The task: find which of 10 crystals that contain palladium reaches a density of states near the Fermi level of 0.5 states/eV per atom, within 0.1 states/eV per atom, calculating one candidate at a time with PW91 in VASP. These calculations use structures previously relaxed with PBE.

Known values of mean atomic mass for the candidates:

```
candidate     structure  mean atomic mass (u)
HfCo2PdSi4           Pm                 64.39
Zr3CoPd2Ge3        Amm2                 84.81
NiPdGe2          P2_1/m                 77.59
ZnPd3          P6_3/mmc                 96.16
PdPt3        Cu3Au type                172.91
MnFePd6           Fm-3m                 93.66
Ti3CoPd2Ge3        Amm2                 70.36
Pd2Si            I4/mmm                 80.31
NiPdSiGe         Pmn2_1                 66.46
PdSi               Pnma                 67.25
```

For crystals that contain palladium, earlier results link a higher mean atomic mass to a higher density of states near the Fermi level in most cases, which guides the choice of candidate. Calculated first, NiPdGe2 gives 0.3 states/eV per atom. That is too low, so a crystal with a higher mean atomic mass comes next: MnFePd6, with 93.66 u. It gives 0.9 states/eV per atom. A straight line through the last two results puts the target at a mean atomic mass of about 82.95 u. Of the crystals left, Zr3CoPd2Ge3 comes nearest (84.81 u), and it gives 0.7 states/eV per atom. Linear estimate from the last two results: a mean atomic mass of about 75.96 u. Next is Pd2Si, nearest at 80.31 u, giving 0.4 states/eV per atom. This is the crystal that was looked for, and the search ends.